Among 10 crystals of space group P4/mmm that contain platinum, I am looking for one with a formation energy of -0.0942 eV/atom, within 0.0200 eV/atom. I calculate the formation energy one candidate at a time with PBEsol in VASP. Earlier calculations already provide the volume per atom of each candidate. I list these values here.

| candidate | volume per atom (Å³) |
|---|---|
| Fe13Pt3 | 12.20 |
| CdPt | 16.72 |
| Co2Ni9Pt | 10.82 |
| NiPt2Re | 13.77 |
| FeCo2Pt3 | 13.08 |
| Al4CoPt | 15.97 |
| CoPt | 12.91 |
| Mn2CoPt | 12.86 |
| CoPtSi4 | 14.08 |
| Al6CuPt | 15.03 |

I used a trend from earlier results for crystals of space group P4/mmm that contain platinum. Those with a larger volume per atom mostly have a lower formation energy. The first calculation, for CdPt, gives -0.3105 eV/atom. The value is below the target. I therefore chose Al6CuPt, with its smaller volume per atom of 15.03 Å³, and got -0.3116 eV/atom. Against the rule of thumb, Al6CuPt took the result further from the target. The volume per atom is clearly not the only factor, and the search goes on. Since the result is too low, I moved to FeCo2Pt3, whose volume per atom is smaller at 13.08 Å³. The result is -0.1147 eV/atom. Drawing a straight line through the two latest results suggests a volume per atom of roughly 12.88 Å³. The closest remaining crystal is Mn2CoPt, at 12.86 Å³, which yields -0.0957 eV/atom. With this result, I have found the crystal I was looking for, after four runs.